## Finding the pressure at which Sr2VInS6 (Pmm2) reaches the wanted lattice parameter b

At what pressure does Sr2VInS6 (Pmm2) reach a lattice parameter b of 8.2332 Å, to within 0.0300 Å? I run r2SCAN calculations in the unnamed plane-wave code to answer that. The available runs cover 0, 2, 4 and 8 GPa, with nothing in between.

Starting at 8 GPa, I get a value of 7.9725 Å. The value so far is too low. Since pressure usually shortens the lattice parameters, I move to 4 GPa, which gives 8.2171 Å. That result is close enough to 8.2332 Å, and the search ends after two runs.